**Adjustment of biaxial strain in the (010) plane to set the maximum zone-centre phonon frequency without LO shift of PtMo (Pmma)**

At what biaxial strain in the (010) plane does the maximum zone-centre phonon frequency without LO shift of PtMo (Pmma) equal 354 cm⁻¹ to within 3 cm⁻¹? This is determined by MEAM calculations in LAMMPS 22 Jul 2025. Only the settings -2.4, -1.6, -0.8 and 0 % can be computed.

At 0 % the calculation yields 338 cm⁻¹.

An extreme setting was used first and gave a value below the target. The search is thus confined to the settings on the opposite side, of which −0.8 % is taken next. It yields 356 cm⁻¹. The tolerance is met, and no further runs are needed. The search took two runs.